Using r2SCAN in VASP, we calculate the band gap of 16 crystals of four elements one at a time until one comes to 4.02 eV, within 0.10 eV. Before starting, we gather the formation energies of the candidates from earlier calculations, as shown in the table below.

| candidate | formation energy (eV/atom) |
|---|---|
| CoNi2Ru3Si3 (I-4m2) | 0.0227 |
| Na2Bi2S3O (Imm2) | −0.9111 |
| TaAl2SbO8 (P2) | −2.8055 |
| HfTiPb3O7 (I4mm) | −2.4069 |
| Hf3WMo2N6 (P-62m) | −0.9974 |
| TiTa2VC2 (Pm) | −0.6815 |
| Zn2PHSe5 (P-1) | −0.3502 |
| ZrPtSn2Te8 (C2/m) | −0.3818 |
| YSc2Ga3N6 (Cm) | −1.0699 |
| Zn3CdSe3S (R3m) | −0.8300 |
| HfNbSiC (R3m) | −0.6145 |
| HfFe2PbO6 (R32) | −1.9776 |
| Mg3Zn3Se4S2 (Pmn2_1) | −1.1937 |
| Cs4GeSnCl12 (R-3m) | −1.7179 |
| HfPtP2Cl2 (P2/m) | −0.5784 |
| TiTaVC3 (Imm2) | −0.7964 |

Previous results for crystals of four elements point to a simple trend, in which those with a higher formation energy mostly have a smaller band gap. The choice of candidates follows this trend.

1. Our first choice is Na2Bi2S3O. Its band gap is 0.28 eV.
2. That is too low, so next comes a crystal with a lower formation energy: TaAl2SbO8, whose formation energy is −2.8055 eV/atom. It gives 3.96 eV.

Its value matches the target of 4.02 eV within the tolerance, so this is the crystal the search was meant to find.